Calculations with LDA in VASP were used to determine the biaxial strain in its plane at which InSe (single layer) attains a maximum zone-centre phonon frequency without LO shift of 220.60 cm⁻¹, within 0.70 cm⁻¹. Only the settings 0, +1, +2 and +3 % are accessible in the present set of runs.

Our initial setting of 0 % gives 235.11 cm⁻¹.
+1 % was tried next, because the first run, made at the end of the range of settings, gave a value that was too high and left candidates on one side only. It gave 229.86 cm⁻¹.
A straight line through the last two runs reaches the target at about +2.8 %. The nearest available setting, +3 %, gives 220.86 cm⁻¹.
This lies within the tolerance, and the search for 220.60 cm⁻¹ ended after three runs.